We look for a crystal with a mean nearest-neighbour distance of 1.9263 Å, within 0.0200 Å, among 11 crystals of space group R-3. Each candidate is calculated separately with r2SCAN, using the unnamed code. Each candidate's mean atomic mass, which is already available, is given in the table below.

| candidate | mean atomic mass (u) |
|---|---|
| La2HfPbO6 | 75.95 |
| PdSnH6 | 28.90 |
| AlBiO3 | 56.79 |
| MgSnB2O6 | 26.06 |
| MoSiH2O6 | 22.20 |
| TiAlBi2O6 | 58.88 |
| Lu3GaO6 | 69.06 |
| ScGa3O6 | 35.01 |
| La2MnGaO6 | 49.85 |
| La2CdSiO6 | 51.43 |
| ScAl3O6 | 22.19 |

Among crystals of space group R-3, a higher mean atomic mass has mostly gone together with a larger mean nearest-neighbour distance in earlier results, and the search uses this as a guide.

1. We begin with La2HfPbO6, for which the calculation gives 2.1875 Å.
2. The value is above the target. The next candidate therefore has a lower mean atomic mass: La2CdSiO6, at 51.43 u, gives 1.9675 Å.
3. Joining the last two results with a straight line points to a mean atomic mass of about 46.84 u. Among those still untried, La2MnGaO6 (49.85 u) is nearest, and its result is 2.0678 Å.
4. The calculation for La2MnGaO6 did not follow the rule of thumb, as its result lies further from the target. The mean atomic mass is thus only a rough guide, and the search proceeds. As the result exceeds the target, we turn to a crystal with a lower mean atomic mass, namely ScGa3O6 (35.01 u), which yields 1.9444 Å.

This is the crystal the search was looking for, so no further candidates need to be checked.